### How to pick, from crystals that contain tungsten, a crystal with a given density of states near the Fermi level

Here we search among 10 crystals that contain tungsten for a crystal with a density of states near the Fermi level of 0.426 states/eV per atom, give or take 0.010 states/eV per atom. Each candidate is calculated separately with PBE+SOC in VASP. We already know the mean atomic mass for all candidates, and it is listed below.

```
candidate,structure,mean atomic mass (u)
WN,WC type,98.9
TiW3,Ama2,149.8
TaNbW2,F-43m,160.4
WMoSiC,P3m1,80.0
WC,WC type,97.9
NbW2,I4/mmm,153.5
W2Mo,I4/mmm,154.5
WMoSiGe,P3m1,95.1
AgW3,Cu3Au type,164.8
TaW3,Ama2,183.1
```

Earlier results for crystals that contain tungsten show that those with a higher mean atomic mass mostly have a higher density of states near the Fermi level as well, and we can use this to guide our choice.

Our first choice is WC. Its density of states near the Fermi level turns out to be 0.151 states/eV per atom. This is too low, so we next try a crystal with a higher mean atomic mass: TiW3, whose mean atomic mass is 149.8 u. It gives 0.879 states/eV per atom. The result is too high. Following our rule, we turn to WN, which has a lower mean atomic mass of 98.9 u, and obtain 0.541 states/eV per atom. At this point the search has come to an end without a match. Judging from the results so far and the rule that guided the search, the crystal we are looking for should have a mean atomic mass between 97.9 u and 98.9 u. However, none of the candidates we have not yet tried falls in that range, so there is nothing left to test. The closest result we obtained was that of WN, at 0.541 states/eV per atom, after three runs in total.